We search 10 crystals that contain lutetium for a density of 6.260 g/cm³, allowing 0.300 g/cm³ either way. One candidate at a time, the density is calculated with r2SCAN in VASP.

We already know the mean atomic mass of all candidates, as the following table shows.

\begin{tabular}{lr}
\hline
candidate & mean atomic mass (u) \\
\hline
LuTaO4 (Cmmm) & 70.0 \\
Lu2TaNbO8 (C2) & 62.6 \\
LuAl2CNO (R-3m) & 45.2 \\
LuAu2 (I4/mmm) & 189.6 \\
LuYO3 (P6\_3/mmc) & 62.4 \\
LuYS3 (R32) & 72.0 \\
Lu3GaO6 (R3) & 69.1 \\
LuNi5 (P6/mmm) & 78.1 \\
LuNi2 (cubic Laves) & 97.5 \\
LuAsS4 (I4\_1/amd) & 63.0 \\
\hline
\end{tabular}

We can use what earlier results tell us about crystals that contain lutetium. In these, the ones with a higher mean atomic mass mostly also have a higher density, and this steers the search. We begin with Lu3GaO6, which gives 9.107 g/cm³. The value lies above the target, so we turn to LuAl2CNO, whose mean atomic mass of 45.2 u is lower. It comes out at 6.339 g/cm³. This is the crystal we were looking for.